Problem: at which strain along [010] under uniaxial stress does the volume per atom of Ga3InAs3P (Pmm2) reach 24.186 Å³, to within 0.040 Å³? This is answered by calculations with PBE in Quantum ESPRESSO. Only -3, -1.5, 0, +1.5 and +3 % may be used as settings for the runs.

At 0 % the result is 24.365 Å³.

So far the result is too high, and stretching a crystal usually gives it more volume. This points to −1.5 %, where we obtain 24.166 Å³.

That is close enough to the target, so we stop here.